# Finding a crystal of a chosen formation energy among crystals that contain bromine

A search is made among 11 crystals that contain bromine for a formation energy of -1.16 eV/atom, within 0.08 eV/atom. One candidate at a time is calculated, with PBE in Quantum ESPRESSO.

Earlier calculations give the following values of volume per atom for the candidates.

| candidate | structure | volume per atom (Å³) |
|---|---|---|
| Ba3CaBr8 | Pm-3m | 37.034 |
| K2Zn3P2Br2 | Ima2 | 28.274 |
| Cs8BaPbBr12 | R-3 | 46.577 |
| GaCuAsBr | I2_12_12_1 | 24.593 |
| Nb4PBr | P4mm | 20.331 |
| CsPbBr3 | Amm2 | 42.023 |
| Au4Br3N3 | C2 | 21.368 |
| CsTlBr2 | P-3m1 | 44.196 |
| KLaBr3Cl | R3m | 35.079 |
| Ta4AsBr | P4mm | 20.847 |
| RbPb2PBr2 | P-6m2 | 33.475 |

The choice was guided by earlier results for crystals that contain bromine: where the volume per atom is larger, the formation energy is mostly lower.

The search starts with KLaBr3Cl, for which a formation energy of -2.09 eV/atom is obtained. The value lies below the target. A smaller volume per atom is therefore sought, and GaCuAsBr, at 24.593 Å³, gives -0.23 eV/atom. A linear estimate from the last two results places the target near a volume per atom of 29.836 Å³. The closest remaining candidate, K2Zn3P2Br2 at 28.274 Å³, gives -0.75 eV/atom. From a straight line through the two latest results, a volume per atom of about 31.176 Å³ is expected to meet the target. RbPb2PBr2, with 33.475 Å³, is nearest among the remaining ones. Result: -0.82 eV/atom. Between 33.475 Å³ and 35.079 Å³ is where the volume per atom of the wanted crystal is expected to lie, according to the results obtained and the rule followed. No untried candidate is found there, so the search is ended without a match. Of the crystals computed, RbPb2PBr2 came closest, at -0.82 eV/atom. In total, four runs were made.